Locating a crystal with a specified minimum direct gap among crystals that contain tellurium

Among 10 crystals that contain tellurium, we look for one whose minimum direct gap lies within 0.040 eV of 3.309 eV. The calculations use SIESTA at the optB88-vdW level, one candidate at a time. These calculations start from structures that had already been relaxed with HSE06+D3.

Below, the candidates are listed together with their mean atomic mass, which is known beforehand.

| candidate | structure | mean atomic mass (u) |
|---|---|---|
| Al2Bi2Te3S3 | Pm | 95.09 |
| In2Bi2Te3S3 | Pm | 112.66 |
| Y2Bi2Te3S3 | Pm | 107.48 |
| Bi2Te2S | R-3m | 141.04 |
| Sb2Te3 | R-3m | 125.26 |
| La2Te2S | R-3m | 113.02 |
| Bi2Sb2Te3S3 | Pm | 114.05 |
| P2Te2S | R-3m | 69.84 |
| YSiTe3 | P-31m | 99.96 |
| TeH4CN2 | P2_1/c | 21.46 |

For crystals that contain tellurium, earlier calculations indicate that a smaller minimum direct gap mostly accompanies a higher mean atomic mass. The candidates are ranked accordingly. For the first candidate, Sb2Te3, the result is 0.168 eV. The last result is short of the target, so the search moves to TeH4CN2, which has a lower mean atomic mass (21.46 u). It returns 3.302 eV. As this falls within the tolerance, the search ends with this crystal after two runs.